Selecting one of the crystals of space group Pmm2 by its minimum direct gap

Among 10 crystals of space group Pmm2, I looked for one with a minimum direct gap of 2.69 eV within 0.07 eV, calculating the minimum direct gap with rSCAN in VASP for one candidate at a time.

Table 1 lists the mean nearest-neighbour distance of each candidate, taken from earlier calculations.

| candidate | mean nearest-neighbour distance (Å) |
|---|---|
| ZrHfSe2O2 | 2.2292 |
| Ca2ScNbO6 | 2.0154 |
| Si7Ge | 2.3571 |
| YSc2InN4 | 2.2747 |
| Si7Sn | 2.3799 |
| Al4SbAs2P | 2.4440 |
| Sr2ScNbO6 | 2.1034 |
| HfTiPb2O6 | 2.0366 |
| Al3InSbP3 | 2.4466 |
| Ba2ScNbO6 | 2.1468 |

I chose candidates using a trend seen in earlier results for crystals of space group Pmm2: those with a larger mean nearest-neighbour distance mostly have a smaller minimum direct gap. I started the search with Al3InSbP3, whose minimum direct gap came out as 1.24 eV. The result lies below the target, which calls for a smaller mean nearest-neighbour distance. I took Ba2ScNbO6, at 2.1468 Å, and its calculation gave 1.70 eV. That is too low. Moving to a smaller mean nearest-neighbour distance, I calculated Ca2ScNbO6, whose mean nearest-neighbour distance is 2.0154 Å, and found 3.03 eV. A linear estimate from the last two results places the target near a mean nearest-neighbour distance of 2.0490 Å. The nearest remaining candidate is HfTiPb2O6, with 2.0366 Å, which gave 2.64 eV. I find that HfTiPb2O6 satisfies the target with 2.64 eV, reached after four runs in total.